## Strain along [1-100] under uniaxial stress as a control on the transverse strain of Co4Si3Ge (R3)

Using MACE-MPA-0 in MACE, we look for the strain along [1-100] under uniaxial stress that brings the transverse strain of Co4Si3Ge (R3) to 0.462 %, allowing a tolerance of 0.060 %. It should be kept in mind that the calculations were restricted to -2, -1, +1 and +2 %.

The first run, at -1 %, gives 0.289 %.

The current value is too low, and the physics offers a clear guide here: a crystal that is stretched in one direction usually shrinks across it. Following this, the search turns to -2 %, where the value is 0.591 %. The settings -2 % and -1 % are neighbours in the available range, and the target of 0.462 % lies between their results, yet neither result falls within the tolerance. The closest is -2 %, with 0.591 %. A straight line between the two results would reach the target at about -1.6 %.